This section identifies which of 10 point defects in crystals that contain cadmium has a change in volume per atom of −0.999 %, within 0.200 %. We calculated candidates one by one with optB88-vdW in SIESTA.

We list below the distance to the site's neighbours of each candidate. The values come from earlier calculations.

| candidate | crystal structure | defect | mean distance to neighbours (Å) |
|---|---|---|---|
| CdZnS2 | P3m1 | 11.1% Sb | 2.7175 |
| MgZn2CdS4 | R3m | In-doped, cell of 32 atoms | 2.6597 |
| ZnCdHgS3 | P3m1 | In-doped, +2% biaxial strain in the (0001) plane, cell of 24 atoms | 2.6402 |
| Zn2Cd3Te5 | Imm2 | 10% Cl | 2.6847 |
| Cd6Se5S | P3m1 | As-doped, cell of 36 atoms | 2.6030 |
| ZnCdO2 | P3m1 | In-doped, cell of 36 atoms | 2.1020 |
| CdO | zinc blende | Mg-doped, cell of 32 atoms | 2.0133 |
| CdHgS2 | R3m | Zn-doped, cell of 28 atoms | 2.3619 |
| CdSiP2 | I-42d | Mo-doped, cell of 40 atoms | 2.3696 |
| MgZnCdS3 | P3m1 | Ga-doped, cell of 36 atoms | 2.4733 |

The choice of candidates followed a trend from earlier results for point defects in crystals that contain cadmium. In these, the distance to the site's neighbours and the change in volume per atom mostly rise together.

1. The first candidate is Zn2Cd3Te5 with 10% Cl. Its change in volume per atom is −0.432 %.
2. The value is too high. The next candidate, As-doped Cd6Se5S, has a smaller distance to the site's neighbours of 2.6030 Å and gives −0.097 %.
3. As-doped Cd6Se5S does not follow the rule of thumb, since its result lies further from the target. The distance to the site's neighbours is not the only factor. To lower the result, we chose Ga-doped MgZnCdS3, whose distance to the site's neighbours is smaller (2.4733 Å). This gives 0.087 %.
4. For Ga-doped MgZnCdS3, the value went the wrong way. The distance to the site's neighbours alone does not decide the result. To lower the result, we chose Zn-doped CdHgS2, whose distance to the site's neighbours is smaller (2.3619 Å). This gives −1.937 %.
5. A straight line through the last two results points to a distance to the site's neighbours near 2.4135 Å. The nearest candidate left is Mo-doped CdSiP2 (2.3696 Å), and it gives −0.865 %.

Its value matches −0.999 % within the tolerance, so this crystal is the one we looked for.